## Fermi velocity of ZnNi (CsCl type) as a function of strain along [001] under uniaxial stress

For ZnNi (CsCl type), the strain along [001] under uniaxial stress is varied until the Fermi velocity lies within 0.04 ×10⁵ m/s of 5.22 ×10⁵ m/s. The Fermi velocity at each setting is calculated with r2SCAN in the unnamed plane-wave code. Runs are available only at -3.6, -2.4, -1.2 and 0 %.

The first run, at 0 %, gives 4.78 ×10⁵ m/s.

A run at one limit of the range gave a value that is too low. The search can only move inward from there. Next comes −1.2 %, with a result of 4.88 ×10⁵ m/s.

The step helped but did not suffice. At −2.4 %, further along, the result is 5.19 ×10⁵ m/s.

This is within the tolerance, and the search ends.

All runs are collected in the following table, in the order of calculation.

| strain (%) | mean Fermi velocity (×10⁵ m/s) |
|---|---|
| 0 | 4.78 |
| −1.2 | 4.88 |
| −2.4 | 5.19 |